# Choosing the strain along [100] under uniaxial stress for MoO3 (Cmcm) to reach a set volume per atom

The target is a volume per atom of 12.799 Å³ for MoO3 (Cmcm), to within 0.010 Å³. Runs with rev-vdW-DF2 in VASP at different values of the strain along [100] under uniaxial stress are used to locate it. Only the settings -2, -1, 0, +1 and +2 % were available for the runs.

The first run, at 0 %, gives 12.722 Å³.
With the value too low, the choice of the next setting follows from the fact that stretching a crystal usually gives it more volume. Accordingly, +1 % is tried next, and it yields 12.800 Å³.
This is within the tolerance of the target, so the search ends here.
An interpolation between the calculated points places the exact value of 12.799 Å³ near +0.99 %.